The question was what pressure brings the Fermi velocity of Sn (Pm-3m) to 13.885 ×10⁵ m/s, give or take 0.040 ×10⁵ m/s. I searched for the answer with SCAN in VASP. Any run I do has to be at one of 0, 2, 4 and 8 GPa, as no other settings are possible.

The first calculation was at 0 GPa. It came out at 13.693 ×10⁵ m/s.

The value from my first run was too low, and that run had used the last setting available in that direction. That left one side only, so I tried 4 GPa and got 14.095 ×10⁵ m/s.

From a linear estimate based on the last two results, the target should lie near 1.9 GPa. I ran the closest available setting, 2 GPa, and got 13.897 ×10⁵ m/s.

This meets the target of 13.885 ×10⁵ m/s within the tolerance, and I ended the search after three runs.